**Search over biaxial strain in the (001) plane for a chosen density of GaSb (zinc blende)**

This search sought the biaxial strain in the (001) plane giving GaSb (zinc blende) a density of 5.403 g/cm³, within 0.008 g/cm³. All runs used PBEsol with GPAW 26.7.0. Runs were possible only at 0, +1, +2 and +3 %.

A first calculation at 0 % returned 5.572 g/cm³. The value so far was too high. Since stretching a crystal usually lowers its density, the next run used +2 %, which gave 5.456 g/cm³. The last two results, joined by a straight line, pointed to about +2.9 %. The nearest setting was +3 %, which gave 5.404 g/cm³. This met the target: at +3 % the result was 5.404 g/cm³, after three runs.

The runs were carried out in the following order.

| strain (%) | density (g/cm³) |
|---|---|
| 0 | 5.572 |
| 2 | 5.456 |
| 3 | 5.404 |